### Screening of crystals that contain zirconium for a target transverse speed of sound

From a set of 11 crystals that contain zirconium, a crystal with a transverse speed of sound of 3.1 km/s, within 0.1 km/s, is to be found by successive MACE-MPA-0 calculations with MACE. Values of the volume per atom from earlier calculations are given below for all candidates.

| candidate | volume per atom (Å³) |
|---|---|
| ZrHfTi2N4 (C2/m) | 10.80 |
| Sc3ZrHf2FeTe2 (Amm2) | 21.43 |
| Zr2Hf3N5 (R-3m) | 11.89 |
| Zr2TiNb2N5 (R-3m) | 11.18 |
| ZrHfCoNi3Si4 (P2) | 13.65 |
| ScZrAg6 (P-6m2) | 18.82 |
| ZrFe6Si5Ge (P-6m2) | 12.55 |
| MgZrN2 (P3m1) | 13.08 |
| ZrVCo2Si2 (Pmn2_1) | 13.54 |
| Zr6HfGeO16 (C2) | 11.59 |
| Zr4TeS3O4 (R3) | 16.26 |

Earlier results for crystals that contain zirconium show that a larger volume per atom mostly goes with a lower transverse speed of sound, and this trend is used to guide the choice of candidates. For Zr2TiNb2N5, chosen as the starting candidate, the transverse speed of sound is found to be 3.9 km/s. The result lies above the target, and the next candidate is therefore ZrHfCoNi3Si4, whose volume per atom is larger at 13.65 Å³. A value of 3.4 km/s is obtained. A straight line through the last two results places the target at a volume per atom of about 15.13 Å³. Of the remaining candidates, Zr4TeS3O4 (16.26 Å³) lies closest and gives 2.7 km/s. The search was concluded without a match. Based on the results obtained and the selection rule applied, the sought crystal is expected to have a volume per atom between 13.65 Å³ and 16.26 Å³, but no untried candidate falls within this interval. The closest result, 3.4 km/s, was obtained for ZrHfCoNi3Si4.